# Target minimum direct gap: a search among crystals of two elements

Which of the 12 crystals of two elements has a minimum direct gap of 5.8 eV, to within 0.2 eV? The minimum direct gap is calculated for one candidate at a time with mTASK in VASP. Structural relaxation was carried out separately, using r2SCAN, before the properties were calculated.

For all candidates, the mean atomic mass is available in advance:

| candidate | structure | mean atomic mass (u) |
|---|---|---|
| AlN | P4_2/mnm | 20 |
| Zr3N4 | I-43d | 47 |
| MgO | rock salt | 20 |
| GaSb | wurtzite | 96 |
| ZnO2 | Pa-3 | 32 |
| GaSb | R-3m | 96 |
| HfO2 | P2_1/c | 70 |
| MgTe | NiAs type | 76 |
| AlP | zinc blende | 29 |
| MgTe | wurtzite | 76 |
| AlN | wurtzite | 20 |
| ZnTe | zinc blende | 96 |

In earlier results for crystals of two elements, crystals whose mean atomic mass is higher mostly have a minimum direct gap that is smaller. This trend steers the search.

1. We begin with GaSb (R-3m), which gives 0.6 eV.
2. Since the value is too low, AlP is tried next because of its lower mean atomic mass of 29 u. Its result is 5.1 eV.
3. Too low. The next choice is AlN (P4_2/mnm), whose mean atomic mass of 20 u is lower, and it yields 5.8 eV.

That matches the target within the tolerance, and the search stops.